Search over biaxial strain in the (010) plane for Cu2SiSe3 (Cc): the density should come to 5.404 g/cm³ within 0.008 g/cm³. Calculations: r2SCAN, VASP 6.6.1. Calculations can be done at -2.4, -1.6, -0.8 and 0 % only.

First run at 0 %: 5.247 g/cm³.
The last result is too low, and stretching a crystal usually lowers its density. The next run therefore uses -1.6 % and gives 5.352 g/cm³.
A straight line through the last two runs reaches the target at about -2.39 %. Nearest available setting: -2.4 %, giving 5.405 g/cm³.
This meets the target: -2.4 %, with 5.405 g/cm³.